Here we're looking for the pressure that gives AlCuO2 (P6_3/mmc) a band gap of 2.106 eV, within 0.020 eV. The calculations are done with PBE+D3(BJ) in GPAW. The atomic positions and cells were relaxed with PBEsol first. Keep in mind that the choices are 0, 5, 10 and 15 GPa. We can't do a run at any other setting.

First try: 0 GPa, which gives 1.964 eV.

Here the first run already used the outermost setting and landed too low. With only one side left to try, we take 5 GPa, and the result is 2.065 eV.

Right direction, not enough. Next we try 10 GPa, further along, and get 2.153 eV.

The target of 2.106 eV lies between the results for 5 GPa and 10 GPa, which are neighbouring settings, but neither one is within the tolerance. The closer of the two is 5 GPa, at 2.065 eV. A straight line between the two results would hit the target at about 7.3 GPa.